Search for a prescribed elastic constant C12 among crystals that contain gallium

Using VASP 6.6.1 with PBEsol, we screen 11 crystals that contain gallium one by one for an elastic constant C12 of 45 GPa within 3 GPa.

Each candidate's formation energy, taken from earlier calculations, is listed in the table.

| candidate | formation energy (eV/atom) |
|---|---|
| ScAl2Ga3N6 (P-4m2) | -1.056 |
| AlGa3SbAs3 (P3m1) | -0.227 |
| Ga4AsP3 (I-42m) | -0.380 |
| Al2Ga3InP6 (R3) | -0.411 |
| AlGa2In2P5 (R3m) | -0.325 |
| NaGaTe2 (I4/mcm) | -0.565 |
| GaSiO3 (P-31m) | -2.386 |
| GaInSb2 (R3m) | -0.078 |
| LiGaCdPt (F-43m) | -0.501 |
| Ga2InB2As5 (I-4m2) | 0.045 |
| Sr2TaGaO6 (Fm-3m) | -2.882 |

For crystals that contain gallium, earlier results link a higher formation energy mostly to a lower elastic constant C12. This guides the selection.

1. The calculation begins with LiGaCdPt and yields 105 GPa.
2. Too high. A higher formation energy is needed, so Ga2InB2As5 (formation energy 0.045 eV/atom) is calculated, giving 30 GPa.
3. The linear estimate is a formation energy of about -0.064 eV/atom. GaInSb2, whose formation energy is -0.078 eV/atom, comes nearest and gives 31 GPa.
4. Too low. A lower formation energy is needed, so Ga4AsP3 (formation energy -0.380 eV/atom) is calculated, giving 57 GPa.
5. A linear estimate places the target near a formation energy of -0.241 eV/atom. The closest remaining candidate, AlGa3SbAs3 at -0.227 eV/atom, yields 46 GPa.

This crystal meets the target of 45 GPa, ending the search after five runs.